We want to know at which biaxial strain in the (100) plane the volume per atom of TiNbSi2Ge2 (C2) comes to 14.857 Å³, allowing 0.040 Å³ either way. PET-MAD-S 1.6 calculations in UPET 0.3.1 will tell us. The settings you can choose from are -1.6, -0.8, 0, +0.8 and +1.6 %, and nothing in between can be run.

The first run, at 0 %, gives 15.071 Å³. The current value is too high. We know that stretching a crystal usually gives it more volume. That points to −1.6 % as the next setting, and it gives 14.695 Å³. The linear estimate from the last two runs is about −0.91 %. Of the available settings, −0.8 % is nearest. It gives 14.882 Å³. That meets the target of 14.857 Å³ within the tolerance, and the search ends.